# Candidates among crystals of space group P3m1 that contain nitrogen for a wanted Fermi velocity

Here is how I searched 10 crystals of space group P3m1 that contain nitrogen for a Fermi velocity of 5.772 ×10⁵ m/s, within 0.200 ×10⁵ m/s. The runs used PBEsol in GPAW, one candidate at a time. Here are the candidates with their known mean atomic masses:

| candidate | mean atomic mass (u) |
|---|---|
| Nb2CN | 52.96 |
| TiWN | 81.90 |
| Mn2NCl | 39.83 |
| HfWN | 125.45 |
| TaMoCN | 75.73 |
| HfMoN | 96.15 |
| TiWN2 | 64.93 |
| ZrWN | 96.36 |
| HfRuN2 | 76.89 |
| NbCrN2 | 43.23 |

Earlier results for crystals of space group P3m1 that contain nitrogen show that those with a higher mean atomic mass mostly have a higher Fermi velocity. I used that to pick the next candidate.

TaMoCN came first, with a result of 3.674 ×10⁵ m/s.

The value was too low, so the next candidate needed a higher mean atomic mass. ZrWN has 96.36 u. Its result was 6.337 ×10⁵ m/s.

From the last two results, a linear estimate suggests a mean atomic mass of about 91.98 u. So I ran HfMoN, whose mean atomic mass of 96.15 u is closest. That gave 5.748 ×10⁵ m/s.

That matches 5.772 ×10⁵ m/s within the tolerance. This is the one. It took three runs.